**Crystals of space group C2/m that contain oxygen: selection by volume per atom**

Among 11 crystals of space group C2/m that contain oxygen, a crystal with a volume per atom of 10.528 Å³, to within 0.300 Å³, was sought. Candidates were calculated one after another with LDA, using CP2K 2026.2.

The mean atomic mass of each candidate was already known and is listed in the following table.

```
candidate     mean atomic mass (u)
ZnCd2O3                      56.37
Mg2Sn3O8                     40.98
Mg5ZnO6                      23.57
V2Cd2O7                      39.88
Y2ScAg3O6                    53.53
Bi4BrNO4                     99.38
In3Ag5O4                     78.98
ScInO3                       41.55
Ga2O3                        37.49
Zn2Al2GaInO8                 35.52
Cd2Ag3BiO6                   71.12
```

For crystals of space group C2/m that contain oxygen, previous results indicated that the mean atomic mass and the volume per atom mostly rose together, those with a higher mean atomic mass having a larger volume per atom. This informed the selection.

The first candidate was Cd2Ag3BiO6, whose volume per atom came out as 15.294 Å³. Being too high, the result led to the choice of Zn2Al2GaInO8, a crystal with a lower mean atomic mass of 35.52 u, which yielded 10.250 Å³. With this result the search was complete, as the crystal met the target.